# Finding the pressure that gives W3MoSe8 (P-6m2) a chosen effective hole mass

At what pressure does the effective hole mass of W3MoSe8 (P-6m2) reach 0.760 mₑ, to within 0.009 mₑ? We answer this with calculations using PBE+D3(BJ) in VASP 6.6.1. We can carry out runs at 0, 2, 4 and 8 GPa and at no other settings.

Starting at 0 GPa, we find 0.872 mₑ.

An extreme setting was used first, and it produced a value above what we want. The search can only go one way from there. The next run, with 4 GPa, gives 0.760 mₑ.

This result lies within the tolerance, which completes the search.